Among 10 sheets that contain zirconium, one with an ionisation energy of 6.686 eV, within 0.090 eV, is sought. Candidates are calculated one at a time with HSE06 in VASP 6.6.1. Geometries come from a prior relaxation with PBEsol. For each candidate, the band gap from earlier calculations is as follows.

| candidate | band gap (eV) |
|---|---|
| Zr8Te3SeS12 | 0.53 |
| ZrSnN2Cl2 | 2.52 |
| Zr2HfSe6 | 1.10 |
| ZrTiSnSe6 | 0.82 |
| Zr2TiS6 | 1.38 |
| ZrHfSn2N4Cl4 | 2.59 |
| ZrSnSe3S | 0.44 |
| Zr3SnS8 | 0.89 |
| Zr8Te3Se5S8 | 0.69 |
| ZrHf2SeS5 | 1.81 |

The choice is guided by earlier results for sheets that contain zirconium: where the band gap is larger, the ionisation energy is mostly higher as well.

The first candidate is Zr8Te3SeS12, with an ionisation energy of 5.496 eV.

Too low. Next is ZrHf2SeS5, whose band gap is larger at 1.81 eV, giving 6.722 eV.

This crystal meets the target 6.686 eV within the tolerance and ends the search after two runs.